## What strain along [1-100] under uniaxial stress gives Hf3V2Se8S2 (P3m1) the volume per atom we are after

The question is simple: for which strain along [1-100] under uniaxial stress does the volume per atom of Hf3V2Se8S2 (P3m1) come to 21.74 Å³, within a margin of 0.01 Å³? Calculations with PBE+D3(BJ) in VASP supply the answer. Only certain settings are open to the calculations here, namely 0, +0.8, +1.6 and +2.4 %.

We begin at +2.4 %, which yields 21.84 Å³. At this point the value is too high. It is well established that stretching a crystal usually gives it more volume, so +1.6 % is the sensible next step. It gives 21.74 Å³. That is within the tolerance, so the search stops here.